Among 9 crystals of four elements, which reaches a minimum direct gap of 4.8 eV to within 0.1 eV? Calculations with VASP at the r2SCAN0 level, one crystal at a time, decide it. These calculations use structures relaxed with PBEsol. Known values of the mean atomic mass for the candidates:

```
candidate  structure  mean atomic mass (u)
ZnCdGeO4        Imma                    45
ScGaCu2O4      P-3m1                    38
Ga3SbAsP        P3m1                    73
Ba2TiSnO6      Fm-3m                    54
SrTiBi2O6        R32                    65
YScGaN3         Imm2                    41
Al2AgAuS4     P222_1                    61
LaScAl2O6        R32                    33
CdPb2Se2S       Immm                   119
```

Earlier results show that, for crystals of four elements, the minimum direct gap is mostly smaller when the mean atomic mass is higher. This guides which candidate comes next.

1. We start with ZnCdGeO4, which gives 3.8 eV.
2. Below the target, hence LaScAl2O6 next, whose mean atomic mass of 33 u is lower. Result: 6.8 eV.
3. From a straight line through the last two points, the mean atomic mass should be near 41 u. We choose YScGaN3, with 41 u, and obtain 3.8 eV.
4. A straight line through the last two results puts the target at a mean atomic mass of about 38 u. Closest among those left is ScGaCu2O4 (38 u), which gives 4.8 eV.

The target, 4.8 eV, is met within tolerance, so the search ends with this crystal after four runs.